How we set the density of NbCrSiC (R3m) by changing the biaxial strain in the (0001) plane

What we set out to find was the biaxial strain in the (0001) plane that brought the density of NbCrSiC (R3m) to 6.16 g/cm³ within 0.01 g/cm³, using PET-OMat-S calculations in UPET. Only the settings -2.4, -1.6, -0.8 and 0 % are admissible for the calculations.

Our first try was at 0 %, which came out at 6.07 g/cm³.

At this point the value was too low. We knew that stretching a crystal usually lowers its density, so we moved to -1.6 %, which gave 6.16 g/cm³.

This was close enough to 6.16 g/cm³, so no further runs were needed.